Data for crystals of the CsCl type: locating a given elastic constant C44

Calculations with PET-OMAD-S in UPET are used to find, among 17 crystals of the CsCl type, one whose elastic constant C44 is 145 GPa within 6 GPa. Candidates are taken one at a time. For each candidate, the volume per atom is already known from previous calculations and is tabulated below.

| candidate | volume per atom (Å³) |
|---|---|
| TiRe | 14.654 |
| LaHg | 28.245 |
| AlCo | 11.238 |
| TiCu | 13.989 |
| AlOs | 13.396 |
| TaMo | 16.307 |
| RbBr | 33.796 |
| YMg | 26.529 |
| SrCa | 45.471 |
| LuAu | 21.230 |
| ScCd | 21.146 |
| CsI | 45.624 |
| TiOs | 14.336 |
| ZrOs | 17.131 |
| MgAu | 17.230 |
| HfOs | 16.757 |
| CaLa | 37.358 |

The choice is guided by earlier results for crystals of the CsCl type: within that group, those with a larger volume per atom mostly show a lower elastic constant C44.

For ZrOs, the first candidate, the elastic constant C44 comes out at 85 GPa. The result is below the target, which points to a crystal with a smaller volume per atom. AlOs, whose volume per atom is 13.396 Å³, gives 147 GPa. Being within the tolerance, this crystal satisfies the search, and no further candidates are examined.